Using PBEsol in GPAW 26.7.0, we look for the biaxial strain in its plane that brings the ionisation energy of Pt3Te2Se2S2 (single layer) to 5.30 eV, with a tolerance of 0.02 eV. The available settings are limited to -1, 0, +1 and +2 %.

Our first try is at -1 %, which gives 5.03 eV. The value from the first run, made at one end of the range of settings, is too low. The remaining candidates all lie on one side of it. Taking +1 % next, we get 5.26 eV. The last step went the right way but not far enough, so we go on to +2 %. It gives 5.36 eV. Here the search finds no suitable setting. Neighbours +1 % and +2 % give results on either side of 5.30 eV, and both are outside the tolerance. The best we can do is +1 %, at 5.26 eV. Interpolating in a straight line between the two results, the target would be reached at about +1.4 %.